Matching a wanted mean nearest-neighbour distance among crystals of space group Cm

We search 11 crystals of space group Cm for a mean nearest-neighbour distance of 1.799 Å, allowing a deviation of 0.030 Å. The calculations, one candidate at a time, use r2SCAN in VASP.

To guide the choice, the table below lists the mean atomic mass of each candidate, which is already known.

```
candidate      mean atomic mass (u)
InB5P6                        29.56
HfIn4Si2GeO14                 45.03
Al5Ga3Sb2As6                  64.82
Ga3In3Sb5As                  103.11
HgPb3Se2S2                   130.53
Zn5CdTe6                     100.41
IrTeSe                       132.93
B6AsP5                        24.55
Si3GeSn3Pb2C3                 80.29
GaIn4Sb2As3                   99.73
B4SbN3                        25.88
```

For crystals of space group Cm, earlier results suggest that a higher mean atomic mass mostly goes with a larger mean nearest-neighbour distance. This trend helps us decide which candidate to try next. As a first candidate we take B4SbN3, which gives 1.574 Å. The result lies below the target. Following the rule of thumb, we pick a crystal whose mean atomic mass is higher, namely HfIn4Si2GeO14 (45.03 u), and obtain 1.793 Å. This is the crystal we wanted, found after two runs.